To find which of 10 crystals of space group C2/m had a Debye temperature of 555 K (tolerance 20 K), I calculated the Debye temperature candidate by candidate using SevenNet with SevenNet-l3i5.

For each candidate, the mean nearest-neighbour distance from earlier calculations is shown in the table.

| candidate | mean nearest-neighbour distance (Å) |
|---|---|
| Y6AlN7 | 2.319 |
| Pb7Se2S5 | 3.011 |
| Ta2Nb3C5 | 2.239 |
| Cr2Mo2C3 | 1.996 |
| Li2Al3AuO6 | 1.898 |
| MgHf4Pt | 2.926 |
| TaW3Si6Ge2 | 2.649 |
| HfMoN2 | 2.197 |
| ZrTi2VN4 | 2.078 |
| AgIrRu2 | 2.690 |

Among crystals of space group C2/m, earlier results showed mean nearest-neighbour distance and Debye temperature mostly moving in opposite directions: a larger mean nearest-neighbour distance usually meant a lower Debye temperature. This guided the choice.

The search began with MgHf4Pt, for which I got 170 K. That was too low, so I took a crystal with a smaller mean nearest-neighbour distance next: ZrTi2VN4, with a mean nearest-neighbour distance of 2.078 Å. It gave 710 K. From a linear estimate based on the last two results, the target corresponded to a mean nearest-neighbour distance of roughly 2.321 Å. The closest remaining candidate was Y6AlN7, at 2.319 Å, which gave 565 K. With this crystal inside the tolerance, the search was complete after three runs.